## Selecting from films with (110) faces by ionisation energy

We seek a crystal among 8 films with (110) faces with an ionisation energy of 6.74 eV, within 0.10 eV. The ionisation energy is computed for one candidate at a time. The calculations use optB88-vdW in SIESTA. All structures had been relaxed with PBEsol before this step. The band gap of every candidate is known from earlier calculations. It is shown below.

```
candidate        crystal structure                   film  band gap (eV)
ZnSnSb2(110)                 I-42d                  4.4 Å            0.5
Sc3Al2N5(110)               I4/mmm                  6.5 Å            1.1
InN(110)               zinc blende                  3.5 Å            1.3
MgCdTe2(110)                 I-42d                  9.1 Å            2.2
TaGaO4(110)               I4_1/amd                  6.8 Å            3.1
Ta2O5(110)                    Cmmm                  3.7 Å            2.7
SiO2(110)                        –  9 Å, O at the surface            3.6
Ca2Ti2MnO8(110)               C2/m                 10.4 Å            1.8
```

Earlier results for films with (110) faces show a pattern. Those with a larger band gap mostly have a higher ionisation energy. This guides the choice. The first calculation is for InN(110). It yields 5.57 eV. Too low. The next candidate needs a larger band gap. We take MgCdTe2(110), at 2.2 eV. The result is 5.74 eV. The value falls short of the target. We pick a larger band gap. TaGaO4(110) has 3.1 eV and yields 7.74 eV. Draw a straight line through the last two points. It meets the target near a band gap of 2.7 eV. Ta2O5(110) is closest, at 2.7 eV, and yields 6.70 eV. The result meets 6.74 eV. So this crystal is the answer.